For Hf3NbC4 (Pm-3m) I looked for the pressure that gives a mean nearest-neighbour distance of 2.2743 Å, accepting a deviation of up to 0.0020 Å. The calculations were done with PBEsol in SIESTA 5.4.2. Only the following settings can be run: 0, 4, 8 and 16 GPa.

Starting point: 0 GPa, with a result of 2.2849 Å. It is known that pressure usually brings the atoms closer together. The value I have is too high, so I stepped to 4 GPa on the appropriate side and obtained 2.2742 Å. This value is acceptable, and I stopped the search.